**Sc7InN8 (P2/m): biaxial strain in the (001) plane required for a given volume per atom**

The biaxial strain in the (001) plane at which the volume per atom of Sc7InN8 (P2/m) equals 11.199 Å³, to within 0.050 Å³, is found by calculations in VASP with PBE. Admissible settings: -3, -1.5, 0, +1.5 and +3 %. No intermediate values can be computed.

First run: +1.5 %, result 11.998 Å³. The current result is too high. It is known that stretching a crystal usually gives it more volume. The search therefore moves to -1.5 %, which yields 11.451 Å³.

Fitting a straight line to the last two runs gives roughly -2.9 %. The closest setting is -3 %, where the value is 11.180 Å³. This meets the target 11.199 Å³ within the tolerance. The search ends, having taken three runs.